Looking through crystals that contain selenium for a given minimum direct gap

Which of 12 crystals that contain selenium has a minimum direct gap of 0.254 eV, within 0.060 eV? We calculate the minimum direct gap for one candidate at a time with LDA in GPAW. Before these calculations, the structures were relaxed with a different method, PBEsol.

Each candidate comes with a known mean atomic mass, as listed below.

```
candidate    structure  mean atomic mass (u)
Zr3HfSe8            Pm                  90.3
Zn2Cd2SeS3        P3m1                  66.3
Zn2SeS             R3m                  60.4
Zn3Sn2Te4Se         Cm                 102.3
Zn6Cd2Se3S5       P3m1                  63.4
Zn3Cd3SeS5        P3m1                  64.4
Bi2Se3            Pnma                 131.0
Pb4TeSe2S           Cm                 143.3
Al2Se3            R-3c                  58.2
Ga2SeS          Pmn2_1                  62.6
ZnCd5TeSe5          Cm                  95.8
Cs2SeBr6         Fm-3m                  91.6
```

To choose the next candidate, we rely on a trend seen in earlier results for crystals that contain selenium: a higher mean atomic mass mostly comes with a smaller minimum direct gap.

1. Al2Se3 goes first, with a minimum direct gap of 1.222 eV.
2. The result is above the target, so we pick a crystal with a higher mean atomic mass. Zn3Sn2Te4Se, at 102.3 u, gives 0.502 eV.
3. To bring the result down, we choose Bi2Se3, whose mean atomic mass is higher at 131.0 u. The calculation gives 0.862 eV.
4. Bi2Se3 takes us further from the target, which the rule of thumb does not predict. The mean atomic mass alone does not decide the outcome, so the search goes on. To bring the result down, we choose Pb4TeSe2S, whose mean atomic mass is higher at 143.3 u. The calculation gives 0.265 eV.

With this result inside the tolerance, the search has found its crystal after four runs.